Among 10 films that contain gallium, the aim is to find a crystal with a net spin moment per atom of 1.287 μB, within 0.060 μB. Each candidate is calculated in turn, using r2SCAN in VASP. Before these calculations, the crystal structures had been relaxed with a different method, PBEsol.

The following table gives the density of states near the Fermi level of the candidates, taken from calculations made earlier.

| candidate | crystal structure | film | DOS within 0.2 eV of the Fermi level (states/eV per atom) |
|---|---|---|---|
| GaCo3(0001) | P6_3/mmc | 6.1 Å | 0.67 |
| MnGaNi2(100) | I4/mmm | 3.7 Å | 0.56 |
| GaFe3(110) | Fm-3m | 4.0 Å | 0.71 |
| ZrGaCo2(110) | Heusler | 6.3 Å | 0.58 |
| Ti2GaIn4(100) | – | 10 Å, Ga at the surface | 0.63 |
| MgMn2GaGe2(100) | – | 8 Å, Ga at the surface | 0.55 |
| Mn2Ga5(100) | P4/mbm | 4.3 Å | 0.62 |
| V4GaS8(001) | F-43m | 14.4 Å | 0.13 |
| Mn3Ga(10-10) | – | 9 Å, Ga at the surface | 0.79 |
| MnGaCo2(110) | Heusler | 8.0 Å | 0.75 |

The choice is guided by earlier results for films that contain gallium, where the net spin moment per atom is mostly larger when the density of states near the Fermi level is higher.

The first candidate is MgMn2GaGe2(100), whose net spin moment per atom comes out as 0.991 μB.

With the last result too low, Ti2GaIn4(100) is chosen next for its higher density of states near the Fermi level of 0.63 states/eV per atom. Its calculation gives 0.341 μB.

For Ti2GaIn4(100) the value moved away from the target, which the rule of thumb did not predict. The density of states near the Fermi level therefore does not decide the outcome alone, and the search continues. Since the result lies below the target, a crystal with a higher density of states near the Fermi level is taken next: Mn3Ga(10-10), at 0.79 states/eV per atom, which gives 1.912 μB.

Since the result lies above the target, a crystal with a lower density of states near the Fermi level is taken next: GaFe3(110), at 0.71 states/eV per atom, which gives 2.064 μB.

Here the rule of thumb fails: GaFe3(110) moves the result away from the target, showing that the density of states near the Fermi level alone does not determine it. The workflow continues with another candidate. With the last result too high, GaCo3(0001) is chosen next for its lower density of states near the Fermi level of 0.67 states/eV per atom. Its calculation gives 1.253 μB.

This crystal is therefore the one the search was looking for, and the search ends after five runs.